The task is to determine the biaxial strain in the (10-10) plane at which the electronic permittivity of CsAu3O2 (P-3m1) reaches 4.19, within 0.01. This is addressed by calculations with PBE in VASP. Only the following settings can be evaluated: -2.25, -1.5, -0.75 and 0 %.

The search begins at -0.75 %, which gives 4.23. The result lies above the target. To establish the direction, a second run is carried out at -2.25 %, which yields 4.29. A straight line through the last two runs reaches the target at about +0.25 %. The nearest available setting is 0 %, which gives 4.19. The result agrees with the target of 4.19 within the tolerance, so no further runs are needed.